**Target mean nearest-neighbour distance for V2Br3Cl3 (single layer): search over share of Cl replaced by F**

For V2Br3Cl3 (single layer), the share of Cl replaced by F giving a mean nearest-neighbour distance of 2.190 Å within 0.010 Å is located by calculations with r2SCAN in the unnamed plane-wave code. Runs can be performed at 0, 33.3, 66.7 and 100 %, and at no other setting.

The search starts at 33.3 %, with a result of 2.266 Å.

Being too high, and with the direction not yet known from one run, the result calls for a second run at 66.7 %. This gives 2.229 Å.

The last step went in the right direction but not far enough. The next run, further on at 100 %, gives 2.190 Å.

This meets the target within the tolerance. In total, three runs were needed.

The following table summarizes every run described in the text, in the sequence in which it was performed.

| share replaced (%) | mean nearest-neighbour distance (Å) |
|---|---|
| 33.3 | 2.266 |
| 66.7 | 2.229 |
| 100 | 2.190 |